Tuning the minimum direct gap of Si (diamond) by thickness of a hydrogen-capped film with (001) faces

The question is at which thickness of a hydrogen-capped film with (001) faces the minimum direct gap of Si (diamond) reaches 2.4 eV, within 0.1 eV. I answer it with PBEsol calculations in Quantum ESPRESSO 7.5. The set of settings I can compute is fixed to 4.1, 9.5, 14.9 and 20.4 Å, and no other setting can be checked.

Run 1 is at 9.5 Å. It gives 1.2 eV. The result falls short of the target. To see which way to move, I make a second run at 4.1 Å, which gives 2.4 eV. With this the target is met, and I close the search after two runs.